Task: among 12 crystals that contain silicon, find one with an effective electron mass of 0.69 mₑ ± 0.02 mₑ. Each candidate is calculated separately with LDA in CP2K 2026.2. The calculations use structures relaxed previously with PBEsol. Table: band gap of each candidate, from earlier calculations.

```
candidate,structure,band gap (eV)
Si3N2O3,Cmc2_1,2.822
ZnSiO3,Ibam,3.488
Si5GeN8,I-4,3.580
Si3N4,P31c,4.599
SiSnC2,P3m1,1.099
Si2GeSn3N8,Imm2,1.019
Si5GeP8,Cc,0.472
Si4Ge,R3m,0.511
Cd4SiGeO8,P3m1,0.888
Mg2SiGeN4,Pc,3.478
Ge2SiN4,P2_1/m,3.055
Zn3In2Si3N8,Pm,0.778
```

The band gap serves as a guide here, since earlier results for crystals that contain silicon show that a larger band gap mostly comes with a larger effective electron mass. Zn3In2Si3N8 comes first and gives 0.25 mₑ. The result is below the target. We move to a larger band gap and take Si3N4 (4.599 eV), which gives 0.69 mₑ. This crystal is the one sought, and the search ends here.